The search is for a crystal among 14 crystals of space group Pm whose effective electron mass is 0.507 mₑ within 0.020 mₑ. Calculations with PBEsol in GPAW 26.7.0 are done for one candidate at a time. Earlier calculations provide band gap for all candidates, as summarised below.

| candidate | band gap (eV) |
|---|---|
| ZrHf2SnO8 | 3.06 |
| Ba2SrTi3O9 | 1.99 |
| Al2GaInSeS5 | 0.84 |
| Cd8Se7S | 0.55 |
| Si9Ge7 | 0.38 |
| HfSi3GeSnN8 | 1.82 |
| ZrHfTiGeO8 | 1.90 |
| Si7SnC8 | 1.43 |
| AlGaIn2SeS3 | 1.08 |
| Zn2Cd2TeSe3 | 0.68 |
| Si11Ge5 | 0.34 |
| Cs2Mg2I3Br2Cl | 3.55 |
| ZnAl2SiN4 | 2.39 |
| Cs4Hg2TeS3 | 1.76 |

The choice was guided by a trend seen in earlier results for crystals of space group Pm: a larger band gap mostly comes with a larger effective electron mass.

1. A first calculation for Si9Ge7 yields 0.239 mₑ.
2. To bring the result up, Cs4Hg2TeS3 was tried, having a larger band gap of 1.76 eV. It gives 0.495 mₑ.

With the target of 0.507 mₑ matched within tolerance, the search ends at this crystal after two runs.